We look for the strain along [0001] under uniaxial stress at which the band gap of GaCuTeS (R3m) reaches 0.218 eV, within 0.007 eV, using r2SCAN+rVV10 in VASP 6.6.1. Structural relaxation was done separately, with PBEsol. Runs can only be done at -2, -1, 0, +1 and +2 %.

First, at +2 %: 0.166 eV. Since the opening run used a limiting setting and its value was too low, only one side is left to try. Running +1 % next gives 0.202 eV.

Still short of the target, though in the right direction, we continue to -1 % and get 0.272 eV. The results at -1 % and +1 % enclose the target, so 0 % comes next and yields 0.238 eV. Since 0.218 eV falls between the results for the neighbouring settings 0 % and +1 %, and neither is within the tolerance, the search stops here. The nearer result is that of +1 %, 0.202 eV. A straight line between the two reaches the target at roughly +0.6 %.